At which pressure does the change in volume per atom of ScB2 (P6/mmm) reach −2.4 %, within 0.3 %? Calculations with r2SCAN in VASP answer this. The settings available for runs are 5, 10, 15 and 20 GPa, and no others.

The first run, at 15 GPa, gives −6.5 %.

This is too low. One run does not show which way to go. A second run at 20 GPa gives −8.3 %.

A linear estimate from the last two runs points to about 3.6 GPa. We run at 5 GPa, the closest setting available. The result is −2.4 %.

The result lies within the tolerance. No further runs are needed.